Runs with PBE in PySCF 2.15.1 are used to locate the biaxial strain in its plane at which the minimum direct gap of Sn2TeS (single layer) equals 0.89 eV, within 0.01 eV. Settings that can be run are limited to 0, +1, +2 and +4 %.

Starting at +2 %, the result is 0.78 eV. Too low. One run does not show which way to go, so a second run at +4 %: 0.88 eV. That meets the target 0.89 eV within tolerance. Search stopped after two runs.